**Finding a target maximum zone-centre phonon frequency without LO shift among crystals that contain caesium**

Among 11 crystals that contain caesium, we looked for one with a maximum zone-centre phonon frequency without LO shift of 342.6 cm⁻¹, within 30.0 cm⁻¹. The maximum zone-centre phonon frequency without LO shift was calculated with SevenNet-0 in SevenNet, candidate by candidate.

For each candidate, the mean atomic mass was known in advance. The table gives it.

\begin{tabular}{lrr}
\hline
candidate & structure & mean atomic mass (u) \\
\hline
CsYTi2O6 & P4/mmm & 41.4 \\
Cs2LiLaF6 & Fm-3m & 52.6 \\
Cs2CuAsBr6 & Fm-3m & 88.4 \\
Cs2LiLaI6 & Fm-3m & 117.3 \\
Cs3CoF6 & Fm-3m & 57.2 \\
Cs2LiLaCl6 & Fm-3m & 62.4 \\
CsLiNb2O6 & R32 & 42.2 \\
Cs2PNO6 & Pm & 40.7 \\
Cs2LiLaBr6 & Fm-3m & 89.1 \\
CsRb3Br2Cl2 & I4/mmm & 77.5 \\
CsLaSi2O6 & P4/mmm & 42.4 \\
\hline
\end{tabular}

We relied on a trend seen in crystals that contain caesium. Where the mean atomic mass was higher, the maximum zone-centre phonon frequency without LO shift was mostly lower. The next candidate was picked on that basis.

First came CsRb3Br2Cl2. Its maximum zone-centre phonon frequency without LO shift was 97.4 cm⁻¹.

The result was below the target. We chose Cs2LiLaCl6, whose mean atomic mass was lower at 62.4 u. It gave 252.5 cm⁻¹.

The linear estimate gave a mean atomic mass of about 53.6 u. Cs2LiLaF6, at 52.6 u, was the nearest candidate left. Its result was 427.0 cm⁻¹.

From the last two results, a straight line pointed to a mean atomic mass near 57.3 u. We took Cs3CoF6, whose mean atomic mass was 57.2 u. It gave 350.1 cm⁻¹.

This was the crystal we were looking for. The search stopped.